**A search over pressure for a chosen mean nearest-neighbour distance of TiAlMoC (P-3m1)**

Calculations with PBEsol in the unnamed code were used to determine at which pressure the mean nearest-neighbour distance of TiAlMoC (P-3m1) came to 2.2547 Å, within 0.0009 Å. The calculations were restricted to the settings 0, 2, 4 and 6 GPa, and no other values were accessible.

The search began at 0 GPa, which gave 2.2610 Å. The result up to this point had been too high. As pressure usually brings the atoms closer together, 2 GPa lay on the side that should correct this, and it gave 2.2545 Å. Since this fell within the tolerance, the search stopped after two runs. Between the runs, an interpolation gave about 1.94 GPa as the setting for exactly 2.2547 Å.